**Tuning the mean nearest-neighbour distance of Mg2GeO4 (I-42d) by biaxial strain in the (001) plane**

The task is to find the biaxial strain in the (001) plane at which the mean nearest-neighbour distance of Mg2GeO4 (I-42d) reaches 1.8174 Å, within 0.0006 Å. This is determined by calculations with r2SCAN in VASP. Permitted settings for the runs: -3, -1.5, 0, +1.5 and +3 %.

Run 1 at 0 % gives 1.8199 Å. The last value is too high. Because stretching a crystal usually moves its atoms apart, the search moves to -1.5 %. The result there is 1.8172 Å. This meets the target of 1.8174 Å within the tolerance, and the search stops here.